Calculations with SevenNet-0 in SevenNet 0.13.0 are used to find at which strain along [001] under uniaxial stress the minimum optical phonon frequency of FeNi (P4/mmm) equals 170 cm⁻¹, within 1 cm⁻¹. Calculations are available only at -1.6, -0.8, 0, +0.8 and +1.6 %.

The first run, at 0 %, gives 173 cm⁻¹.

The result lies above the target. Since one run cannot show the direction, a second one is made at +0.8 %. It yields 170 cm⁻¹.

This meets the target of 170 cm⁻¹ within the tolerance, which ends the search.